## Finding the biaxial strain in the (001) plane that gives Zn2SiO4 (I-42d) a target in-plane stress

At what biaxial strain in the (001) plane does the in-plane stress of Zn2SiO4 (I-42d) reach 1.05 GPa, within 0.20 GPa? We answer this with r2SCAN calculations in VASP 6.6.1. We can carry out calculations at -1.5, -0.75, +0.75 and +1.5 %, and at no other settings.

We started at -0.75 %, which gives -0.97 GPa. The value so far is too low. Since more stretching needs more tensile stress, the next run uses +1.5 %, which gives 2.23 GPa. From the last two runs, a linear estimate gives roughly +0.67 %. The run at +0.75 %, the closest available, yields 1.06 GPa. This is close enough to 1.05 GPa, and the search ends after three runs.